The task is to find the biaxial strain in the (0001) plane giving MgSiO3 (R3c) an in-plane stress of 8.6 GPa, to within 1.0 GPa. Runs are done with PBE in GPAW 26.7.0. Only the settings -2.4, -1.2, +1.2 and +2.4 % are available for runs.

Run 1 at -1.2 % gives -6.7 GPa. The value so far is too low. Since more stretching needs more tensile stress, the next run used +1.2 %, which gave 6.1 GPa. Right direction, too short a step. We continue to +2.4 % and get 11.7 GPa. No setting meets the target. +1.2 % and +2.4 % are neighbours and bracket 8.6 GPa, yet both miss the tolerance. Closest: +1.2 %, at 6.1 GPa. Linear interpolation places the target near +1.7 %.